# A crystal with a given electron affinity among sheets that contain iodine

Goal: an electron affinity of 3.89 eV ± 0.04 eV among 12 sheets that contain iodine. Candidates are calculated one by one (HSE06, VASP 6.6.1). Structures: relaxed with PBE before these calculations. Earlier calculations give the band gap of each candidate:

```json
[
  {"candidate": "NbIBrO", "band gap (eV)": 1.96},
  {"candidate": "CrI2", "band gap (eV)": 2.38},
  {"candidate": "CrI3", "band gap (eV)": 2.03},
  {"candidate": "CdI2", "band gap (eV)": 3.48},
  {"candidate": "NiI2", "band gap (eV)": 2.44},
  {"candidate": "ZnCdI4", "band gap (eV)": 3.22},
  {"candidate": "GeI2", "band gap (eV)": 2.81},
  {"candidate": "CdHgI4", "band gap (eV)": 2.22},
  {"candidate": "SbI3", "band gap (eV)": 2.82},
  {"candidate": "SnI2", "band gap (eV)": 2.73},
  {"candidate": "PbI2", "band gap (eV)": 3.27},
  {"candidate": "MgSnI6", "band gap (eV)": 1.81}
]
```

Earlier results for sheets that contain iodine show that those with a larger band gap mostly have a smaller electron affinity. This guides the choice.

CrI3 comes first and yields 4.44 eV. The result is too high. SnI2, with the larger band gap of 2.73 eV, follows and gives 3.78 eV. By a straight line through the last two results, the target lies at a band gap of about 2.61 eV, so NiI2 (2.44 eV) is next: 3.99 eV. The search closes without a find. Between 2.44 eV and 2.73 eV, where the results and the guiding rule put the band gap of the wanted crystal, there is no untried candidate. Of all results, the one for NiI2 came closest, at 3.99 eV.